The question addressed is which of 12 crystals that contain sulfur has a band gap of 2.120 eV, within 0.100 eV. The band gap is calculated one candidate at a time with G0W0@PBE in ABINIT 10.8.3. Prior to these calculations, all structures were relaxed with r2SCAN+D3(BJ). Known values of the mean atomic mass are available for every candidate, as listed here.

| candidate | mean atomic mass (u) |
|---|---|
| Li2S (rutile) | 15.3 |
| SnS2 (P6_3mc) | 60.9 |
| WTeS (P6_3mc) | 114.5 |
| HfPtS4 (P3m1) | 83.6 |
| AlPS4 (I222) | 31.0 |
| Mo2TeSeS2 (P3m1) | 77.1 |
| W2Te2SeS (P3m1) | 122.3 |
| HfSnSe2S2 (P-3m1) | 86.5 |
| ZrHfS4 (P3m1) | 66.3 |
| MoTeS (P6_3mc) | 85.2 |
| HgS (P3_221) | 116.3 |
| H2S (P4_2nm) | 11.4 |

In choosing candidates, use is made of earlier results for crystals that contain sulfur, in which a smaller band gap was mostly found where the mean atomic mass was higher.

1. A first calculation was made for Mo2TeSeS2, giving 0.948 eV.
2. To bring the result up, a candidate with a lower mean atomic mass is needed. The next calculation is for SnS2, with a mean atomic mass of 60.9 u, and gives 2.152 eV.

The result matches the target, 2.120 eV, and this crystal is accepted. The search is completed after two runs.